We sought the share of Sc replaced by Y at which the lattice parameter a of Sc3Ga2InN6 (Cm) reaches 16.39 Å within 0.03 Å, using PET-OMat-S calculations in UPET. Calculations are available only at the following settings: 0, 33.3, 66.7 and 100 %.

An initial calculation at 100 % yields 16.87 Å. The first run used the extreme setting and returned a value that was too high. This left settings on a single side of it, of which 66.7 % was tried next. The result was 16.70 Å.

A straight line through the last two runs reaches the target at about 6 %. The nearest available setting, 0 %, gives 16.30 Å. Because the target lies between the values at 0 % and 66.7 %, an intermediate setting, 33.3 %, was tried. It gives 16.41 Å. The tolerance is thus satisfied, and the search terminates after four runs.